The aim was to find the pressure for which the lattice parameter c of Sr2NiIrO6 (I4/m) equals 8.05 Å within 0.01 Å. All runs used MACE-MPA-0 in MACE. Calculations are available only at the following settings: 0, 4, 8, 12 and 16 GPa.

At 0 GPa, the calculation gives 8.11 Å.

Because pressure usually shortens the lattice parameters, a value that is too high indicates on which side the target lies. The next run was therefore made at 8 GPa and yielded 8.00 Å.

A straight line through the last two runs reaches the target at about 4.4 GPa. The nearest available setting, 4 GPa, gives 8.05 Å.

With the target of 8.05 Å reproduced within the tolerance, the search is complete.